The task is to find, among 8 films that contain oxygen, one whose ionisation energy equals 7.106 eV within 0.020 eV. Calculations with TM in VASP are done one candidate at a time. Each structure had first been relaxed with a different method, HSE06.

Each candidate's band gap is available from earlier calculations. These values appear in the table that follows.

| candidate | crystal structure | film | band gap (eV) |
|---|---|---|---|
| HfO2(110) | P2_1/c | 3.6 Å | 3.9 |
| GaBiTeO6(11-20) | P312 | 7.8 Å | 2.3 |
| ScZrTaO6(100) | P4_2nm | 4.8 Å | 4.0 |
| CaSnO3(10-11) | R-3 | 18.2 Å | 1.8 |
| NbGaO4(001) | P2/c | 7.4 Å | 2.8 |
| SrTa2O6(10-11) | P-31m | 10.4 Å | 4.3 |
| Ga2O3(010) | Pbcn | 10.0 Å | 1.2 |
| ZnSiO3(11-20) | R-3 | 9.5 Å | 3.0 |

The choice is guided by a trend. For films that contain oxygen, those with a larger band gap mostly show a higher ionisation energy. We begin with CaSnO3(10-11). The result is 5.029 eV. Too low. We move to a larger band gap and select SrTa2O6(10-11), with 4.3 eV. There the value is 7.092 eV. For SrTa2O6(10-11), the result of 7.092 eV is acceptable. The search is complete.